At what pressure does the lattice parameter a of SrZrO3 (P4mm) reach 4.152 Å, to within 0.005 Å? We answer this with calculations using PBE in VASP. We can carry out runs at 0, 3, 6 and 9 GPa and at no other settings.

We begin at 0 GPa and obtain 4.162 Å.

So far the value is too high. Physics gives a clear hint here: pressure usually shortens the lattice parameters. Following that hint, we move to 6 GPa and obtain 4.115 Å.

With the target between the values at 0 GPa and 6 GPa, the next setting is 3 GPa. There we find 4.138 Å.

The search ends without a match. Of the two neighbouring settings 0 GPa and 3 GPa, whose results enclose 4.152 Å, 0 GPa comes closest with 4.162 Å, though still outside the tolerance. If we draw a straight line between the two results, it meets the target at about 1.2 GPa.